The task was to find the biaxial strain in the (100) plane at which the density of Sr2CuBr2O2 (I4/mmm) reached 5.00 g/cm³, within 0.02 g/cm³. This was determined with PBE+D4 calculations in CP2K 2026.2. No runs could be made outside the settings -2.4, -1.2, 0, +1.2 and +2.4 %.

Run one was done at 0 % and gave 5.18 g/cm³.

The last result was too high. The next setting, +2.4 %, was chosen on the side indicated by the fact that stretching a crystal usually lowers its density. It gave 5.01 g/cm³. The result met the target of 5.00 g/cm³ within the tolerance, so no further runs were made.